Which shear strain between [010] and [001] gives NbMoAs4 (P2/m) a mean nearest-neighbour distance of 2.5625 Å? The tolerance is 0.0005 Å. Runs with PBEsol in the unnamed plane-wave code settle this. Only the settings 0, +0.75, +1.5 and +2.25 % are available for runs.

The first run, at +1.5 %, gives 2.5592 Å.

The target is higher. With one run only, the way to go is unclear. The next run is at +0.75 %. It gives 2.5627 Å. This lies within the tolerance, and the search ends.